Which of 14 point defects in crystals that contain oxygen has a maximum gap near the Fermi level of 2.2 eV, within 0.1 eV? Calculations in SIESTA 5.4.2 with PW91 answer this, one candidate after another. The change in volume per atom of every candidate is known from earlier calculations. It is shown below.

| candidate | crystal structure | defect | change in volume (%) |
|---|---|---|---|
| WMoO6 | P4mm | V-doped, cell of 32 atoms | -0.515 |
| Zn2SiO4 | I-42d | In-doped, cell of 28 atoms | 5.335 |
| ZnPbO2 | P4/nmm | 12.5% Al, +2% biaxial strain in the (001) plane | -0.088 |
| ScNbPb2O6 | Amm2 | 8.33% N | 0.766 |
| CaH2CClO3 | C2/m | Br-doped, cell of 32 atoms | 1.323 |
| PdSeO4 | C2/c | 16.7% Ag | -0.220 |
| ZrHf2TiO8 | Pmm2 | N-doped, cell of 24 atoms | 0.692 |
| Cd2As2O7 | C2/m | Cl-doped, cell of 33 atoms | 2.811 |
| NaRhO2 | R-3m | 14.3% Mg, −3% biaxial strain in the (0001) plane | -1.511 |
| BaZr2PbO6 | Pmm2 | 16.7% F | 1.580 |
| HfSiO4 | Cmmm | 12.5% Cl | 12.572 |
| Na2CaOF2 | P4/mmm | Cd-doped, cell of 24 atoms | 1.252 |
| AlGaO3 | R3c | 12.5% Si | 0.833 |
| ZrTiPb2O6 | Amm2 | 16.7% N | 2.306 |

Within point defects in crystals that contain oxygen, crystals with a larger change in volume per atom mostly show a larger maximum gap near the Fermi level. This comes from earlier results. It guides which candidate we try. The first candidate is V-doped WMoO6. Its maximum gap near the Fermi level comes out at 0.2 eV. The value lies below the target. So the next candidate should have a larger change in volume per atom. We take In-doped Zn2SiO4, whose change in volume per atom is 5.335 %. The result is 2.1 eV. This crystal meets the target within the tolerance. No further candidates are needed.